The question is which of 13 crystals that contain indium has a maximum zone-centre phonon frequency without LO shift of 592.89 cm⁻¹, within 20.00 cm⁻¹. The maximum zone-centre phonon frequency without LO shift is calculated for one candidate at a time with SevenNet-0 in SevenNet 0.13.0. Here are the values of bulk modulus for the candidates, all from earlier calculations:

```
candidate            bulk modulus (GPa)
In7Sb2P5 (R3m)                       44
In8Ag3Au (Pm-3m)                     43
In4C3 (R-3m)                        134
In3SbAsP (Imm2)                      43
ScGa2InS6 (R3)                       74
AlGaInSb3 (Cm)                       41
Sc2InBiN4 (P4/mmm)                  176
La2Sc4GaInN8 (Cmmm)                 184
YAlIn2N4 (Cmmm)                     189
YSc2In2N5 (Immm)                    175
Zn2InAgSe4 (I-42m)                   48
ZnIn6GeN8 (P3m1)                    119
GaIn2BAs4 (Pm)                       54
```

Since earlier results for crystals that contain indium show that a higher bulk modulus mostly comes with a higher maximum zone-centre phonon frequency without LO shift, that relation is used to decide which candidate to try.

For the first candidate, In7Sb2P5, the calculated maximum zone-centre phonon frequency without LO shift is 310.98 cm⁻¹.

Being too low, this calls for a candidate with a bulk modulus that is higher. In4C3, at 134 GPa, gives 565.00 cm⁻¹.

That is too low, so the next candidate should have a bulk modulus that is higher: YSc2In2N5, with 175 GPa. It gives 551.21 cm⁻¹.

The result for YSc2In2N5 moved away from the target, against the rule of thumb, so the bulk modulus is evidently not all that matters. The search continues regardless. As the result lies below the target, the search continues with YAlIn2N4, where the bulk modulus is higher at 189 GPa, and obtains 575.32 cm⁻¹.

Since this meets the target value 592.89 cm⁻¹, the search is finished.